## Tuning the volume per atom of Pb2SeS (R-3m) by biaxial strain in the (0001) plane

To establish the biaxial strain in the (0001) plane that gives Pb2SeS (R-3m) a volume per atom of 28.38 Å³, within 0.02 Å³, a series of PW91 calculations is run in Quantum ESPRESSO 7.5. Calculations are available only at 0, +0.5, +1 and +1.5 %.

The search begins at +1.5 %, where the result is 28.78 Å³. So far the result is too high. It is known that stretching a crystal usually gives it more volume. The search therefore moves to +0.5 %, and the result there is 28.51 Å³. On a linear estimate from the last two points, the target would be met at about +0.02 %. A run at 0 %, the nearest setting available, gives 28.37 Å³. This is within the tolerance of the target, and the search ends here.